Using the unnamed code with PBEsol, we search for the biaxial strain in the (0001) plane at which Ni3Sn2S2 (R-3m) reaches a density of 7.24 g/cm³, within 0.01 g/cm³. Calculations are available only at the following settings: -0.75, 0, +0.75 and +1.5 %.

At 0 %, the first calculation gives 7.17 g/cm³.
The value so far is too low. Since stretching a crystal usually lowers its density, the next setting should lie on the side this indicates, so we try -0.75 %. It gives 7.24 g/cm³.
The result lies within the tolerance, so no further runs are needed.